## Effective hole mass of crystals of three elements: search for a target value

Among 9 crystals of three elements, one with an effective hole mass of 0.342 mₑ (tolerance 0.040 mₑ) is sought. Each candidate is calculated in turn at the r2SCAN level in the unnamed plane-wave code. Values of band gap for each candidate, from earlier calculations, are listed below.

<table>
<tr><th>candidate</th><th>band gap (eV)</th></tr>
<tr><td>Mg2SeS (R3m)</td><td>3.457</td></tr>
<tr><td>Al6As5P (P3m1)</td><td>2.021</td></tr>
<tr><td>Na2WO4 (spinel)</td><td>5.710</td></tr>
<tr><td>PbTiO3 (cubic perovskite)</td><td>1.919</td></tr>
<tr><td>LaTaO4 (Pbca)</td><td>3.229</td></tr>
<tr><td>Si4GeC5 (P3m1)</td><td>1.808</td></tr>
<tr><td>InTlS2 (I222)</td><td>0.795</td></tr>
<tr><td>AlIn7N8 (Cm)</td><td>0.451</td></tr>
<tr><td>BaWS4 (I4_1/a)</td><td>1.772</td></tr>
</table>

In earlier results for crystals of three elements, band gap and effective hole mass mostly increase together. Candidates are chosen accordingly. Mg2SeS is calculated first and gives 0.713 mₑ. Since the value is above the target, LaTaO4 is chosen next for its smaller band gap of 3.229 eV. It yields 0.914 mₑ. LaTaO4 moved the result away from the target. The band gap is evidently an incomplete guide, and the search continues. Since the value is above the target, Al6As5P is chosen next for its smaller band gap of 2.021 eV. It yields 0.353 mₑ. The result matches the target, which identifies this crystal as the one sought and ends the search.